The runs below search 12 crystals that contain magnesium for one whose maximum zone-centre phonon frequency without LO shift is 249.70 cm⁻¹, allowing 30.00 cm⁻¹ either way. Each run covers one candidate and uses PBEsol in VASP 6.6.1. The table below lists the volume per atom of each candidate, taken from earlier calculations.

```
candidate         volume per atom (Å³)
LuMgScO4 (I4mm)                 11.005
Mg3AsP (Pmm2)                   22.738
MgPb2S3 (Immm)                  23.074
MgHg2S3 (P3m1)                  24.482
MgSiO3 (Cm)                      9.905
Ba2MgSO6 (Fm-3m)                11.728
MgZnO2 (I-42d)                  11.852
CaMgC2N4 (C2/m)                 12.503
Mg3HgS4 (P-4m2)                 23.225
MgMnTe2 (P3m1)                  31.975
MgCd2Se3 (I-4m2)                27.515
Mg2CdS3 (I-4m2)                 23.251
```

Among crystals that contain magnesium, earlier results suggest that the maximum zone-centre phonon frequency without LO shift mostly falls as the volume per atom rises. The search uses this to choose the next candidate. For the first candidate, MgSiO3, the calculation gives 949.48 cm⁻¹. To bring the result down, the search picks a crystal with a larger volume per atom: MgPb2S3 (23.074 Å³). It gives 248.79 cm⁻¹. The search stops here, since this crystal is the one that was looked for.